Calculations with LDA in CP2K were used to determine the pressure for which H11C16N3 (P-1) reaches a band gap of 1.65 eV, within 0.02 eV. The geometries used here come from earlier relaxations with HSE06+D3. Calculations are available only at 0, 1, 2, 3 and 4 GPa, so the answer is limited to these settings.

The search began at 0 GPa, where the value is 1.85 eV.

With the first run at an extreme setting giving too high a value, there was only one way to go, and 2 GPa was run next, giving 1.64 eV. The target, 1.65 eV, is thus reached within the tolerance after two runs, and the search ends.